Using Quantum ESPRESSO 7.5 with PBE, we go through 14 films with (110) faces that contain sulfur, one at a time, to find a band gap of 1.389 eV within 0.100 eV. Earlier calculations give the mean nearest-neighbour distance of each candidate, listed below.

| candidate | crystal structure | film | mean nearest-neighbour distance (Å) |
|---|---|---|---|
| Pb5TeS4(110) | C2/m | 8.2 Å | 2.76 |
| YInPb2P2S2(110) | – | 12 Å, In at the surface | 2.82 |
| YPb2BiP2S2(110) | – | 12 Å, Bi at the surface | 2.79 |
| Sr2SeS(110) | P4/mmm | 9.3 Å | 3.03 |
| SnPb2S3(110) | I4/mmm | 11.9 Å | 2.69 |
| Si5S8O2(110) | – | 10 Å, O at the surface | 1.98 |
| Cd2TeS(110) | – | 9 Å, S at the surface | 2.61 |
| Si5Se2S8(110) | – | 10 Å, Se at the surface | 2.13 |
| CdS(110) | zinc blende | 16.5 Å | 2.53 |
| Pb6SeS5(110) | P2/m | 11.1 Å | 2.79 |
| ZrS(110) | P4/nmm | 10.2 Å | 2.57 |
| Ba3ZnP2S(110) | P4/mmm | 13.2 Å | 2.72 |
| CaSO4(110) | F-43m | 6.0 Å | 1.61 |
| PbSnS2(110) | Pmc2_1 | 11.9 Å | 2.68 |

We let earlier results for films with (110) faces that contain sulfur guide the choice. In those, the ones with a larger mean nearest-neighbour distance mostly have a smaller band gap.

The first candidate is ZrS(110), with a band gap of 0.000 eV. With the result below the target, the next choice is Si5S8O2(110), which has a smaller mean nearest-neighbour distance of 1.98 Å. Its result is 3.079 eV. The last two results, joined by a straight line, call for a mean nearest-neighbour distance of about 2.30 Å. We take Si5Se2S8(110), the nearest remaining match at 2.13 Å, and get 2.101 eV. That is too high, so the next candidate should have a larger mean nearest-neighbour distance: CdS(110), with 2.53 Å. It gives 1.343 eV. With this result within the tolerance, we have found our crystal after four runs in total.